# The ionisation energy of HfO2 (P4_2/nmc) as a function of thickness of a film with (100) faces

We seek the thickness of a film with (100) faces that brings the ionisation energy of HfO2 (P4_2/nmc) to 5.844 eV. The tolerance is 0.020 eV. Calculations use PBE in Quantum ESPRESSO 7.5. Calculations are available only at 3.6, 7.2, 10.8 and 14.4 Å.

We start at 10.8 Å. This gives 5.758 eV.
Too low so far. With one run, the way is unclear. We test 3.6 Å, which gives 6.142 eV.
Since the target lies between the runs at 3.6 Å and 10.8 Å, we choose 7.2 Å. It gives 5.831 eV.
The result lies within the tolerance. The search ends after three runs.